For Sn5Pb5Te4S6 (Cm), we look for the biaxial strain in the (100) plane that gives an in-plane stress of 1.60 GPa, to within 0.20 GPa. Each run is a PBEsol calculation in VASP. We can carry out runs at -2.4, -1.2, +1.2 and +2.4 % and at no other settings.

At -2.4 %, the starting point, the result is -3.18 GPa. So far the value is too low. Physics gives a clear hint here: more stretching needs more tensile stress. Following that hint, we move to +1.2 % and obtain 1.21 GPa. The last step went the right way but not far enough, so we go on to +2.4 %. This gives 2.20 GPa. No available setting meets the tolerance. The neighbours +1.2 % and +2.4 % bracket 1.60 GPa, yet both miss it by too much. The best we can offer is +1.2 %, which gives 1.21 GPa. Interpolating linearly between them puts the target at roughly +1.7 %.